Which of the crystals of space group P4/mmm has the wanted volume per atom

This search goes through 14 crystals of space group P4/mmm to find one with a volume per atom of 8.102 Å³ within 0.300 Å³. Candidates are calculated one by one using PBE in VASP 6.6.1.

Before starting, here is the mean atomic mass of every candidate, taken as known.

```
candidate     mean atomic mass (u)
Lu2Ga8Ni                     87.86
SrRuNO2                      46.94
LiAlAg2                      62.42
Na2TaBiO6                    53.19
LiNiO2                       24.41
ZrSiGe2O6                    36.06
Ni6SiGe                      56.61
Sc2PN                        33.72
Ho2Tm2HfNi15                 86.33
SmHoCo4P4                    67.49
BaRu2PbO6                    64.27
Al3Co4C2                     37.86
Cs2AlCuCl6                   56.90
Ca2MnHgO4                    49.96
```

The choice is guided by what earlier results show for crystals of space group P4/mmm: where the mean atomic mass is higher, the volume per atom is mostly larger as well.

The first candidate is Ca2MnHgO4, and its volume per atom comes out as 16.610 Å³.

To bring the result down, we choose LiNiO2, whose mean atomic mass of 24.41 u is lower. Its result is 8.060 Å³.

That matches the target within the tolerance, and the search ends with this crystal.